We want to find the biaxial strain in the (100) plane at which TaNbVN3 (Pm) has a mean nearest-neighbour distance of 2.1333 Å, allowing 0.0020 Å either way. Each run is a calculation with MACE-MPA-0 in MACE 0.3.16. Runs are available at -2.4, -1.2, 0, +1.2 and +2.4 % and at no other settings.

Starting at +2.4 %, the calculation returns 2.1692 Å.

The result is too high, and stretching a crystal usually moves its atoms apart. Following that, we choose +1.2 % for the next run and obtain 2.1597 Å.

A straight line through the last two runs reaches the target at about -2.1 %. The nearest available setting is -2.4 %, which gives 2.1273 Å.

Drawing a straight line through the last two results, we expect the target near -1.7 %. We run at -1.2 %, the closest setting we can use, and get 2.1384 Å.

No setting reaches the target within the tolerance. The target of 2.1333 Å lies between the results for the neighbouring settings -2.4 % and -1.2 %, but neither result is close enough. The closest is -1.2 %, with 2.1384 Å. A straight line between the two results reaches the target at about -1.8 %.